Which of the crystals that contain titanium has the wanted maximum zone-centre phonon frequency without LO shift

This search looks among 11 crystals that contain titanium for a maximum zone-centre phonon frequency without LO shift of 215.1 cm⁻¹, within 20.0 cm⁻¹, calculating one candidate at a time with r2SCAN in the unnamed code.

Below, the known mean atomic mass is given for each candidate.

| candidate | mean atomic mass (u) |
|---|---|
| TiIr3 (Cu3Au type) | 156.1 |
| CaTiO3 (P4mm) | 27.2 |
| TiCdCu2S4 (I-42m) | 52.0 |
| Ca2HfTiO6 (P4/mmm) | 40.3 |
| TiTaC2 (Pmmn) | 63.2 |
| ZrHfTi2N4 (Pmmm) | 52.7 |
| TiSn (NiAs type) | 83.3 |
| TiTaGe2 (P4/mmm) | 93.5 |
| TiNbMo (I4mm) | 78.9 |
| TiAs (NiAs type) | 61.4 |
| TiZn2GeO6 (R3) | 34.7 |

In earlier results for crystals that contain titanium, crystals with a higher mean atomic mass mostly show a lower maximum zone-centre phonon frequency without LO shift, and the candidates are chosen accordingly.

The first candidate is TiTaGe2, with a maximum zone-centre phonon frequency without LO shift of 283.2 cm⁻¹.

Since the result is too high, TiIr3 is chosen for its higher mean atomic mass (156.1 u). It gives 208.7 cm⁻¹.

At 208.7 cm⁻¹, TiIr3 meets the target. In total, two runs were made.